Target volume per atom of TiN (rock salt): scan over strain along [001] under uniaxial stress

The volume per atom of TiN (rock salt) was to be brought to 9.58 Å³, within 0.01 Å³, by choice of the strain along [001] under uniaxial stress. The runs used r2SCAN in VASP. Runs were possible only at the following settings: -0.5, 0, +0.5 and +1 %.

The first run, at +0.5 %, gave 9.55 Å³.

Because stretching a crystal usually gives it more volume and the value so far was too low, the setting +1 % was tried next. It gave 9.58 Å³. That met the target of 9.58 Å³ within the tolerance, so the search stopped.